Setting the maximum zone-centre phonon frequency without LO shift of BiSbO4 (Cmmm) by pressure

This memo tracks a search on BiSbO4 (Cmmm). The pressure is varied until the maximum zone-centre phonon frequency without LO shift is 735.0 cm⁻¹ within 3.0 cm⁻¹. All runs use PBEsol in SIESTA. The calculations cover 0, 4, 8 and 12 GPa. No other settings are available.

At 0 GPa, the first calculation gives 666.0 cm⁻¹. Too low on the first run, which used an end setting. The remaining settings all lie on one side. Next: 4 GPa. Result: 689.0 cm⁻¹.

By a straight line through the last two results, the target lies at about 12.0 GPa. Closest setting: 12 GPa. It gives 733.4 cm⁻¹. 733.4 cm⁻¹ at 12 GPa is close enough to 735.0 cm⁻¹. The search ends after three runs.

The runs above are summarized in the table below, oldest first.

```
pressure (GPa)  max. phonon at Γ, no LO shift (cm⁻¹)
0                                              666.0
4                                              689.0
12                                             733.4
```